Picking one of the crystals of four elements by its shear modulus

Which of 9 crystals of four elements reaches a shear modulus of 24 GPa, within 2 GPa? We compute candidates one by one using MACE-MPA-0 in MACE. Earlier calculations give the mean nearest-neighbour distance for each candidate, listed in the table below.

```
candidate    structure  mean nearest-neighbour distance (Å)
LaTi2AgO6       P4/mmm                                 2.11
Eu3Zn6AsP5        P31m                                 2.57
Ba2NbFeO6        Fm-3m                                 2.21
CoNiPdSi6         Imm2                                 2.35
KLaCr2O6        P4/mmm                                 2.10
TiMo3CN           Imm2                                 2.08
Cs2Na2Sb2O5         Cm                                 2.19
SrTaNiAs2        I-4m2                                 2.69
TaNb5Co4Cu2     I4/mmm                                 2.68
```

Earlier results for crystals of four elements show that those with a larger mean nearest-neighbour distance mostly have a lower shear modulus. This guides the choice of candidates. Starting candidate Ba2NbFeO6. Result: 68 GPa. The result lies above the target. Next is Eu3Zn6AsP5, whose mean nearest-neighbour distance is larger (2.57 Å), and it yields 36 GPa. Above target, so a larger mean nearest-neighbour distance is next: TaNb5Co4Cu2 (2.68 Å) gives 46 GPa. The value for TaNb5Co4Cu2 drifts away from the target. The mean nearest-neighbour distance guides the search only in part, and we proceed. Since the value is too high, we try SrTaNiAs2, which has a larger mean nearest-neighbour distance (2.69 Å). Result: 24 GPa. This crystal fits 24 GPa, so the search closes after four runs.